The task is to find the pressure that puts the volume per atom of ZrSnSe2S2 (P-4) at 28.530 Å³, with a tolerance of 0.300 Å³. We calculate with rSCAN, using VASP. The available settings are 0, 1.5, 3, 4.5 and 6 GPa. There are no runs at any other setting.

We start at 0 GPa. That gives 31.373 Å³.

We know that pressure lowers the volume per atom. With the current value too high, that points to 3 GPa, and the run there gives 26.861 Å³.

On a straight line through the last two results, the target sits at about 1.9 GPa. At 1.5 GPa, the nearest setting, we get 28.399 Å³.

Inside the tolerance. The search finishes after three runs.